For AlBPN (P3m1), the goal is a band gap of 0.944 eV within 0.009 eV, and PBEsol calculations in FLEUR are used to find the pressure that achieves it. Because the runs could be performed only at 0, 2, 4 and 8 GPa, the search for the wanted value is restricted to these settings.

A first calculation at 0 GPa gives 1.127 eV. With the first run at a limit of the range and its value too high, the search could move in one direction only. It turned next to 2 GPa, and the result was 1.080 eV. The straight line through the two latest points crosses the target at about 7.8 GPa, and the nearest available setting, 8 GPa, yields 0.947 eV. This meets the target of 0.944 eV within the tolerance, and the search stops.